## Looking through films that contain selenium for the target electron affinity

Task: among 12 films that contain selenium, locate one whose electron affinity lies within 0.1 eV of 2.9 eV. Each candidate gets its own HSE06 calculation in VASP 6.6.1. Before these calculations, another method, PBE, relaxes the crystal structures.

Earlier calculations give the band gap for each candidate, listed in the table below.

```
candidate         crystal structure                    film  band gap (eV)
Pb3SeS2(100)                   C2/m                  19.3 Å            1.0
MgPbSeS(11-20)                  R3m                   6.1 Å            1.4
NaBiTeSe(11-20)                 R3m                   4.4 Å            2.4
Al4TeSeC2(11-20)                  –  7 Å, Se at the surface            1.7
Cd3TeSeS(100)                  Imm2                   8.9 Å            2.0
Cd2HgSeS2(11-20)               P3m1                   4.3 Å            2.6
Sn2SeS(100)                  Pmn2_1                   4.1 Å            1.5
Mg5Se2S3(11-20)                 R3m                   6.2 Å            3.8
MgPbTeSe(11-20)                 R3m                   4.3 Å            2.6
Pb5Te4Se(100)                  C2/m                  19.8 Å            1.2
Zn2SeS(11-20)                  P3m1                   7.9 Å            3.4
CuSbSe2(010)                   Pnma                  10.1 Å            1.2
```

For films that contain selenium, earlier results link a larger band gap to a smaller electron affinity in most cases. That guides which candidate comes next. MgPbSeS(11-20) goes first, with an electron affinity of 3.6 eV. That is too high, so we move to a crystal with a larger band gap: MgPbTeSe(11-20), at 2.6 eV. It gives 3.1 eV. We fit a straight line to the last two results and find a band gap of about 3.1 eV. Among the rest, Zn2SeS(11-20) (3.4 eV) is nearest. It gives 3.3 eV. The value for Zn2SeS(11-20) drifts away from the target. The band gap guides the search only in part, and we proceed. Since the value is too high, we try Mg5Se2S3(11-20), which has a larger band gap (3.8 eV). Result: 2.9 eV. This crystal is the one the search looks for, so it stops here.